At which share of Te replaced by S does the lattice parameter c of SiSbTe3 (R-3) reach 21.609 Å, within 0.050 Å? We answered this with calculations using r2SCAN+D3(BJ) in VASP. The available runs are restricted to 0, 33.3, 50, 83.3 and 100 %, and intermediate settings were not computed.

A first calculation at 50 % yields 21.352 Å. The value is below the target, but a single run gives no direction, so we tried 100 % next and obtained 19.588 Å.

The value moved away from the target, and the next run was therefore at 0 %, on the opposite side. It gives 21.634 Å. With 21.634 Å at 0 %, the target of 21.609 Å is met, and the search ends after three runs. By interpolation between the runs, 21.609 Å itself corresponds to about 4.4 %.